## Adjustment of pressure to set the lattice parameter a of Zr2Nb3N5 (R-3m)

Target: lattice parameter a of Zr2Nb3N5 (R-3m) equal to 3.2020 Å ± 0.0010 Å, varying the pressure. Method: PET-MAD-S 1.6, run in UPET 0.3.1. Calculations are available only at the following settings: 0, 1.5, 3 and 4.5 GPa.

Starting at 4.5 GPa, the result is 3.1816 Å. It is known that pressure usually shortens the lattice parameters. With the present value too low, the next run uses 1.5 GPa and gives 3.1952 Å. A straight line through the two most recent runs puts the target at roughly 0.0 GPa. The next run uses 0 GPa, the closest possible setting, and yields 3.2021 Å. The result lies within the tolerance, so the search ends here.

A complete record of the runs, in the order carried out, is given below.

| pressure (GPa) | a (Å) |
|---|---|
| 4.5 | 3.1816 |
| 1.5 | 3.1952 |
| 0 | 3.2021 |